For 15 crystals of space group P3m1 that contain sulfur, the task is to find one whose maximum zone-centre phonon frequency without LO shift equals 239.7 cm⁻¹ within 10.0 cm⁻¹, by calculating the maximum zone-centre phonon frequency without LO shift of single candidates in GPAW 26.7.0 with PBE.

For each candidate, the bulk modulus has been obtained in earlier calculations. These values are listed here.

```
candidate,bulk modulus (GPa)
CdHgTeS,40
ZnCdHgS3,56
MgHgS2,53
ZnCd2SeS2,54
LiGaS2,38
BeCd2SeS2,56
Hg2SeS,46
Cd2HgSeS2,50
Zn3TeSeS,55
CdHgS2,52
LaYS3,61
Zn2HgTe2S,44
Hg4TeSe2S,41
MgZn2CdS4,61
ZnBeS2,79
```

Among crystals of space group P3m1 that contain sulfur, a higher bulk modulus has mostly been found together with a higher maximum zone-centre phonon frequency without LO shift in earlier results, and the search is guided accordingly. The search begins with CdHgS2, giving 275.0 cm⁻¹. Since the value was above the target, Cd2HgSeS2 was tried next, with a lower bulk modulus of 50 GPa. The result was 271.1 cm⁻¹. To bring the value down, the search moved to a lower bulk modulus: Zn2HgTe2S, with 44 GPa, gave 284.7 cm⁻¹. The value obtained for Zn2HgTe2S runs counter to the rule of thumb, indicating that the bulk modulus is not all that matters. The search is therefore continued. As the last result is too high, CdHgTeS, with a lower bulk modulus (40 GPa), was calculated next and gave 241.6 cm⁻¹. The result lies within the tolerance, and the crystal is taken as the one that was looked for.